### Locating, among crystals of four elements, a crystal of given effective electron mass

Which of 9 crystals of four elements reaches an effective electron mass of 0.509 mₑ, within 0.020 mₑ? To answer this, I computed the effective electron mass of one candidate at a time with PBE in GPAW.

The following table gives the previously calculated band gap for each candidate.

```
candidate             band gap (eV)
Be2SiGeAs4 (I-4)              0.590
Cs2SnPbI6 (Pmn2_1)            2.188
YInSi2O7 (C2)                 3.508
ZrHfTi2O8 (Imm2)              2.332
Mg2Zn2TeSe3 (Fmm2)            1.551
K4ZnSbAs (R3m)                0.780
Ba2Sr2TeSe3 (P4/mmm)          1.943
Cs4LiAgBi2 (C2/m)             0.656
K2ZrZnS4 (F-43m)              1.688
```

Among crystals of four elements, a larger band gap has in earlier calculations mostly gone together with a larger effective electron mass, and I relied on this to choose the next candidate.

The first candidate was Mg2Zn2TeSe3, for which I obtained an effective electron mass of 0.138 mₑ.

The result lies below the target, which calls for a larger band gap. I took ZrHfTi2O8, at 2.332 eV, and its calculation gave 1.279 mₑ.

A straight line through the last two results puts the target at a band gap of about 1.805 eV. Of the remaining candidates, K2ZrZnS4 comes closest, at 1.688 eV, and it gave 0.499 mₑ.

This agrees with 0.509 mₑ within the tolerance, so no further candidates needed to be examined.